The task is to find the share of S replaced by Se at which PbS (rock salt) has a transverse speed of sound of 1.772 km/s. A deviation of 0.010 km/s is allowed. Each run is a calculation with PET-OMAD-S, done in UPET 0.3.1. Only the following settings can be computed: 0, 25, 50, 75 and 100 %.

The first run is at 75 %. It gives 1.660 km/s. The value falls short of the target. A second point is needed to see the trend. At 50 % we get 1.713 km/s. The last two runs define a straight line. On it, the target lies at roughly 22 %. The closest setting we can use is 25 %, which gives 1.767 km/s. The target of 1.772 km/s is reached within the tolerance. The search ends after three runs.

The next table sums up every run described above. The order is the order of the runs.

| share replaced (%) | transverse speed of sound (km/s) |
|---|---|
| 75 | 1.660 |
| 50 | 1.713 |
| 25 | 1.767 |